The electron affinity as a criterion for choosing among single layers

The task is to find a crystal with an electron affinity of 5.291 eV, within 0.060 eV, among 11 single layers. Each candidate is calculated separately with optB88-vdW in SIESTA 5.4.2. Before these calculations, the structures were relaxed with PBEsol. The table below lists the band gap of each candidate, as known from earlier calculations.

| candidate | band gap (eV) |
|---|---|
| ZrSnS4 | 0.193 |
| WMoTe4 | 1.168 |
| CdGeBr4Cl2 | 1.767 |
| CdGeBr2Cl4 | 2.138 |
| HfSnS4 | 0.227 |
| ZrHfSe2S2 | 0.499 |
| CdGeBr6 | 1.502 |
| CdGeCl6 | 2.603 |
| ZrHfS4 | 1.067 |
| PtSnS4 | 1.268 |
| ZrHfSe4 | 0.498 |

Among single layers, a larger band gap has in earlier results mostly gone together with a smaller electron affinity. The search draws on this tendency.

1. Starting with HfSnS4, we obtain 6.340 eV.
2. The value lies above the target. A larger band gap is called for, and CdGeBr6, at 1.502 eV, gives 5.476 eV.
3. The last two results define a straight line. It reaches the target at a band gap of roughly 1.775 eV, so CdGeBr4Cl2, at 1.767 eV, is next. Its value is 5.365 eV.
4. Through the two latest results we draw a straight line, which meets the target near a band gap of 1.944 eV. We take CdGeBr2Cl4, with 2.138 eV, and obtain 5.261 eV.

This value is close enough to the target of 5.291 eV. The search among the crystals ends here.